Here the question is at which pressure the c-axis Drude plasma energy of TiAl3 (I4/mmm) comes to 4.093 eV (within 0.006 eV). Calculations with PBEsol in VASP 6.6.1 provide the answer. Runs are available at 0, 1.5, 3, 4.5 and 6 GPa and at no other settings.

The first run, at 0 GPa, gives 3.976 eV. Because the first run was already at a limit of the range and came out too low, the remaining choices all fall on one side. 1.5 GPa was next in line and produced 4.002 eV.

Following a straight line through the two most recent runs, we expect the target around 6.8 GPa. At 6 GPa, the nearest available setting, we obtain 4.090 eV. The result falls within the tolerance, so this setting is the one we keep.